Which of 8 crystals of space group Pm that contain oxygen has a shear modulus of 15.1 GPa, within 2.0 GPa? The candidates were calculated one at a time with MACE-MPA-0 in MACE 0.3.16 to answer this. The following table gathers the mean nearest-neighbour distance of the candidates, taken from earlier calculations.

```json
[
  {"candidate": "HfTiSiGeO8", "mean nearest-neighbour distance (Å)": 1.8940},
  {"candidate": "Ba2SrPb3O9", "mean nearest-neighbour distance (Å)": 2.2991},
  {"candidate": "CdSnH2O4", "mean nearest-neighbour distance (Å)": 1.4379},
  {"candidate": "Zn2CdCoO4", "mean nearest-neighbour distance (Å)": 2.0171},
  {"candidate": "CdSiH2O4", "mean nearest-neighbour distance (Å)": 1.4000},
  {"candidate": "CdGeH2O4", "mean nearest-neighbour distance (Å)": 1.4150},
  {"candidate": "WPbO5", "mean nearest-neighbour distance (Å)": 1.9517},
  {"candidate": "Y2Tl2S3O", "mean nearest-neighbour distance (Å)": 2.6362}
]
```

Since earlier results for crystals of space group Pm that contain oxygen mostly pair a larger mean nearest-neighbour distance with a lower shear modulus, candidates were chosen with this in mind. The first candidate is Ba2SrPb3O9, whose shear modulus comes out as 22.3 GPa. Since the result lies above the target, the next candidate has a larger mean nearest-neighbour distance. It is Y2Tl2S3O, at 2.6362 Å, and it gives 16.4 GPa. This is the crystal that was sought, and the search ends here.